Locating the target formation energy in a screen of crystals of space group R-3 that contain platinum

Goal: find which of 11 crystals of space group R-3 that contain platinum has a formation energy of -0.87 eV/atom, within 0.07 eV/atom. Candidates are calculated one at a time with PBE in VASP 6.6.1.

The candidates and their known mean atomic masses are listed below.

```
candidate    mean atomic mass (u)
Y6Cr2Au9Pt                  144.7
Nd3MnPt5                    162.6
BaPtF6                       55.8
CaPtB2O6                     35.3
PdPtF6                       51.9
PdPt3Sb8                    138.8
PdPt3Bi8                    197.0
Li2PtOsO6                    49.5
Fe3PtSb12                   114.0
Na2PtO6                      37.5
VAl12Pd12Pt                  71.0
```

Earlier results show that for crystals of space group R-3 that contain platinum the mean atomic mass and the formation energy mostly rise together: a higher mean atomic mass, a higher formation energy. The choice follows this rule.

1. Starting with Y6Cr2Au9Pt, we obtain a formation energy of -0.69 eV/atom.
2. This is too high, so next is a crystal with a lower mean atomic mass: PdPt3Sb8, with 138.8 u. It gives -0.44 eV/atom.
3. PdPt3Sb8 goes against the expected trend and lands further from the target, so more than mean atomic mass matters here. The search continues. Since the value is too high, we pick Fe3PtSb12, whose mean atomic mass is lower at 114.0 u. The result is -0.13 eV/atom.
4. Contrary to the rule of thumb, Fe3PtSb12 moved the result away from the target. Mean atomic mass alone does not decide it, and we go on. Since the value is too high, we pick BaPtF6, whose mean atomic mass is lower at 55.8 u. The result is -2.39 eV/atom.
5. Too low. We move to a higher mean atomic mass and take VAl12Pd12Pt (71.0 u), which gives -0.85 eV/atom.

With the target, -0.87 eV/atom, met, this is the crystal sought. The search ends after five runs.